Which of these 11 crystals of three elements has a band gap of 3.8 eV, within 0.2 eV? We find out by calculating one candidate after another with PBE in CP2K 2026.2. All structures were first relaxed with PBEsol. The calculations here then started from them.

Known beforehand, the mean atomic mass of the candidates:

```
candidate  structure  mean atomic mass (u)
Li6ICl5         Cmmm                 28.82
ZnCdO2          R-3m                 52.45
SrSnS3           R3m                 60.50
Si4SnC5         P3m1                 29.11
Si4Ge5Sn          Cm                 59.42
Ga5C3N        P6_3mc                 44.30
MgNi2Sn      Heusler                 65.10
Ni2SiGe       Pmn2_1                 54.53
Hf2TiO6         Immm                 55.65
Fe2CoRu       P4/mmm                 67.92
YScO3           C2/m                 36.37
```

Earlier results for crystals of three elements show that those with a higher mean atomic mass mostly have a smaller band gap. That guides the choice here.

1. The first run, for Hf2TiO6, gives 1.8 eV.
2. The result is below the target, so we move to a lower mean atomic mass. Ga5C3N has 44.30 u and gives 0.3 eV.
3. The result for Ga5C3N moved away from the target, against the rule of thumb. So the mean atomic mass is not all that counts. The search goes on. Since that is too low, we pick a crystal with a lower mean atomic mass, namely Li6ICl5 at 28.82 u. It gives 5.6 eV.
4. A linear estimate puts the required mean atomic mass at about 34.08 u. Among the remaining crystals YScO3, at 36.37 u, is nearest. Its result is 3.8 eV.

This is the crystal that was sought, with a value matching 3.8 eV.